Which of 12 films with (11-20) faces has a surface energy of 0.477 J/m², within 0.080 J/m²? Calculations in UPET 0.3.1 with PET-OMAD-S answer this, one candidate after another. The following table lists the mean nearest-neighbour distance of the candidates. Each value is taken from earlier calculations.

```
candidate        crystal structure    film  mean nearest-neighbour distance (Å)
ZnHgTeSe(11-20)               P3m1   8.6 Å                               2.5003
Ti2CN(11-20)                  R-3m   6.1 Å                               1.9809
PtTeSe(11-20)                 P3m1   9.8 Å                               2.5001
NaYS2(11-20)                  R-3m   4.0 Å                               2.5956
CaCdAsBr(11-20)              P-6m2   4.8 Å                               2.6769
VMoN2(11-20)                 P-6m2   8.5 Å                               2.0053
CaZrBi2(11-20)                R-3m   6.5 Å                               2.9767
Si3C(11-20)                    R3m   8.3 Å                               1.9928
Al3GaO6(11-20)                 R-3   9.7 Å                               1.8244
HfTiSi2(11-20)                R-3m   7.6 Å                               2.6004
MgS(11-20)                wurtzite  14.1 Å                               2.4108
Ga5As3P2(11-20)                R3m   4.0 Å                               2.3504
```

Earlier results for films with (11-20) faces help here. In them, mean nearest-neighbour distance and surface energy mostly move in opposite directions. The choice of candidate follows from this.

First, Ti2CN(11-20) is calculated. Its surface energy is 3.464 J/m². The value is too high. We therefore choose a crystal with a larger mean nearest-neighbour distance. That crystal is CaCdAsBr(11-20), with 2.6769 Å. It gives 0.135 J/m². The last two results define a straight line. That line reaches the target at a mean nearest-neighbour distance of about 2.6054 Å. Of the candidates left, HfTiSi2(11-20) is nearest (2.6004 Å). It yields 2.102 J/m². The search ends here without a match. The results so far, together with the rule that guided the search, place the wanted mean nearest-neighbour distance between 2.6004 Å and 2.6769 Å. None of the untried candidates has a mean nearest-neighbour distance in that range. The closest result was that of CaCdAsBr(11-20), at 0.135 J/m².